Using PBE in GPAW, we look for the biaxial strain in the (0001) plane that brings the minimum direct gap of Ge3N4 (P6_3/m) to 2.039 eV, within 0.010 eV. We're limited here, because the only settings available for a run are -1.5, -1, -0.5 and 0 %.

Beginning at 0 %, the result is 1.746 eV.

An extreme setting was tried first, and its value is too low. The search therefore moves to the remaining side, starting with -1 %, which yields 1.946 eV.

Drawing a straight line through the last two points puts the target near -1.47 %, so we go to -1.5 %, the closest available setting, and get 2.034 eV.

That is within the tolerance of the target, so the search stops here.